Among 15 crystals of space group Pmm2 that contain molybdenum, one with a formation energy of 0.1217 eV/atom is sought, within 0.0200 eV/atom. The formation energy comes from PBE runs in VASP, one candidate after the other. The table lists the known mean atomic mass for each candidate.

```
candidate    mean atomic mass (u)
Ru5Mo3                       99.2
TaWMo2As2P2                  96.1
ZrNi6Mo                      67.4
Fe3WMo2Ge2                   86.1
Nb3Co3Ru5Mo                  88.1
AgPtMo2                     123.7
FeCo3Pt3Mo                  114.2
Zr3Ti4MoSi8                  49.1
TaWMo2P4                     85.1
Nb2WMo                      116.4
NbW2MoC4                     75.6
Ti2NbMoSi8                   42.4
CuIrMo2                     111.9
TaWMo2N4                     76.6
TaWMo2As4                   107.0
```

In earlier results for crystals of space group Pmm2 that contain molybdenum, mean atomic mass and formation energy mostly rise together. A candidate with a higher mean atomic mass is therefore expected to have a higher formation energy. Starting with Nb3Co3Ru5Mo gives -0.1042 eV/atom. Below the target. CuIrMo2 has a higher mean atomic mass, 111.9 u, and gives -0.0543 eV/atom. The last result is too low. A higher mean atomic mass points to AgPtMo2 (123.7 u), which gives 0.1161 eV/atom. The result lies within the tolerance, so this is the crystal being sought.